Target: a mean nearest-neighbour distance of 2.715 Å for ZrW2Mo (P2/m), to within 0.003 Å. Variable: pressure. Calculations: EAM, LAMMPS 22 Jul 2025. Calculations are available only at 0, 5, 10 and 20 GPa.

An initial calculation at 0 GPa gives 2.746 Å.

It is known that pressure usually brings the atoms closer together. As the value so far is too high, the search continued with 5 GPa. The result was 2.729 Å.

A straight line through the last two results puts the target near 9.1 GPa. At 10 GPa, the nearest setting available, the value is 2.715 Å.

The deviation from the target 2.715 Å is within the tolerance, so the search stops here.